## Searching crystals of three elements for a target effective electron mass

The aim is to find, among 15 crystals of three elements, a crystal whose effective electron mass is 0.703 mₑ within 0.020 mₑ. Each candidate is calculated in turn with PBE in SIESTA.

From earlier calculations, the band gap of every candidate is already known.

| candidate | band gap (eV) |
|---|---|
| BaZrO3 (cubic perovskite) | 3.0 |
| Ti2Pb3O7 (I4/mmm) | 1.6 |
| Zn6TeS5 (Cm) | 1.0 |
| CaZrO3 (cubic perovskite) | 3.2 |
| KTlI2 (P-3m1) | 3.1 |
| MgCdO2 (Cm) | 1.0 |
| SrTiO3 (P4mm) | 1.8 |
| TlClO4 (F-43m) | 4.5 |
| MgZnSe2 (R-3m) | 0.5 |
| Mg2SeS (Cm) | 2.8 |
| NbNO (I4_1md) | 1.1 |
| Zn4CdO5 (Imm2) | 0.5 |
| Li2NiH4 (I4/mmm) | 0.3 |
| HgSiO3 (C2/m) | 0.5 |
| ScBN2 (R3m) | 2.6 |

Earlier results for crystals of three elements link band gap and effective electron mass: where the band gap is larger, the effective electron mass is mostly larger. This rule guides the search.

1. The first calculation, for MgZnSe2, gives 0.215 mₑ.
2. Since the value is too low, ScBN2 follows, with its larger band gap of 2.6 eV. The result is 1.263 mₑ.
3. The last two results, joined by a straight line, suggest a band gap of about 1.5 eV. Among the remaining crystals, Ti2Pb3O7 at 1.6 eV is closest. It gives 0.689 mₑ.

This crystal meets the target within the tolerance, which ends the search.